### Search for the biaxial strain in the (010) plane that yields a target minimum direct gap in MgCd5S6 (Cm)

The biaxial strain in the (010) plane required for the minimum direct gap of MgCd5S6 (Cm) to reach 1.42 eV, within a tolerance of 0.01 eV, is located by a series of WC runs in SIESTA. No settings other than -3.6, -2.4, -1.2 and 0 % were available for the calculations.

The search is started at 0 %, where 1.46 eV is obtained. The value from the first run at an extreme setting was found to be too high, which left settings on one side only. -1.2 % was taken next and gave 1.45 eV. Since the target has not yet been reached, the setting is moved further in the same direction to -2.4 %, where 1.41 eV is obtained. The tolerance is therefore satisfied, and the search was completed after three runs. An interpolated setting of about -2.10 % is obtained for a value of exactly 1.42 eV.